To find the strain along [001] under uniaxial stress at which the uniaxial stress of ZrInCdNi2 (Cmmm) is 0.541 GPa, within 0.060 GPa, I ran a series of calculations with PBEsol in the unnamed code. The settings open to us are -1, -0.5, +0.5 and +1 %, and no other values can be run.

My starting point was -1 %, and the result there was -0.556 GPa. Since the value was too low and more stretching needs more tensile stress, the sensible next step was -0.5 %. It gave -0.293 GPa. A straight line through the last two runs reaches the target at about +1.09 %, and the nearest setting available is +1 %, which gave 0.566 GPa. Since this lies within the tolerance, the search was complete after three runs.